The question is which of 11 crystals that contain hafnium reaches a longitudinal speed of sound of 7.105 km/s, to within 0.100 km/s. Each candidate is calculated in turn using PET-OMAD-S in UPET. For every candidate, the mean atomic mass is known beforehand, as shown below.

| candidate | structure | mean atomic mass (u) |
|---|---|---|
| HfTiTaN3 | P-3m1 | 74.9 |
| Hf2AlC | R-3m | 99.0 |
| HfS2 | P2_1/c | 80.9 |
| HfWSiC | Pmmm | 100.6 |
| ZrHf2Nb2N5 | R3m | 70.4 |
| HfSi7C8 | Pm | 29.4 |
| HfMoC | P3m1 | 95.5 |
| ZrHfTi2Si3Ge | Pm | 65.3 |
| HfTi2V3N6 | C2/m | 42.6 |
| Hf2Ni2GeSn | P-4m2 | 111.0 |
| Zr5HfN6 | C2/m | 59.9 |

For crystals that contain hafnium, earlier results show that a higher mean atomic mass mostly goes with a lower longitudinal speed of sound, and the choice of candidates followed this trend.

We start with HfTi2V3N6, which gives a longitudinal speed of sound of 7.837 km/s. The value lies above the target. The next candidate, Zr5HfN6, has a higher mean atomic mass of 59.9 u and gives 7.094 km/s. This is within the tolerance, and the search ended after two runs with this crystal.